Question: which of 12 crystals of space group R3m has a minimum direct gap of 1.415 eV, within 0.100 eV? Minimum direct gap was calculated one candidate at a time with PBEsol in CP2K 2026.2. The structures had been relaxed with r2SCAN beforehand. Mean atomic mass is available for all candidates beforehand:

```json
[
  {"candidate": "LaAlO3", "mean atomic mass (u)": 42.78},
  {"candidate": "Al5B2N7", "mean atomic mass (u)": 18.18},
  {"candidate": "AlGa2InP4", "mean atomic mass (u)": 50.64},
  {"candidate": "AlGaIn3P5", "mean atomic mass (u)": 59.60},
  {"candidate": "ZrHf2Ge2O10", "mean atomic mass (u)": 50.23},
  {"candidate": "MgZn2CdO4", "mean atomic mass (u)": 41.43},
  {"candidate": "Al5B2P7", "mean atomic mass (u)": 26.67},
  {"candidate": "RbKNb2O6", "mean atomic mass (u)": 40.64},
  {"candidate": "NaAsBrN", "mean atomic mass (u)": 47.96},
  {"candidate": "Si2GeN4", "mean atomic mass (u)": 26.40},
  {"candidate": "MgZnO2", "mean atomic mass (u)": 30.42},
  {"candidate": "Al5B2As7", "mean atomic mass (u)": 48.64}
]
```

For crystals of space group R3m, previous results show a trend: higher mean atomic mass, mostly smaller minimum direct gap. The choice of candidates follows it.

I started with Al5B2N7. Result: 3.714 eV. Above target, so the next candidate has a higher mean atomic mass: LaAlO3 at 42.78 u. It gives 3.436 eV. Too high. Moving to a higher mean atomic mass, I ran AlGaIn3P5 (mean atomic mass 59.60 u) and got 0.707 eV. Linear estimate from the last two points: mean atomic mass about 55.24 u. Nearest candidate left: AlGa2InP4 at 50.64 u. Result: 0.817 eV. Since the value is too low, a lower mean atomic mass is needed. NaAsBrN, with 47.96 u, gives 1.412 eV. This crystal meets the target within the tolerance. Total: five runs.